**Finding the biaxial strain in the (0001) plane that gives AlGa5As6 (R3) a target volume per atom**

Which biaxial strain in the (0001) plane brings the volume per atom of AlGa5As6 (R3) to 23.308 Å³, within 0.070 Å³? The answer is sought with PET-MAD-S 1.6 in UPET. Calculations are available only at the following settings: 0, +1.2, +2.4 and +3.6 %.

A first calculation at 0 % yields 22.851 Å³. So far the result is too low. It is known that stretching a crystal usually gives it more volume. The search therefore continues with +2.4 % and obtains 23.750 Å³.

Drawing a straight line through the last two results puts the target near +1.2 %. At the nearest setting, +1.2 %, the result is 23.291 Å³. This lies within the tolerance of the target, so the search ends after three runs.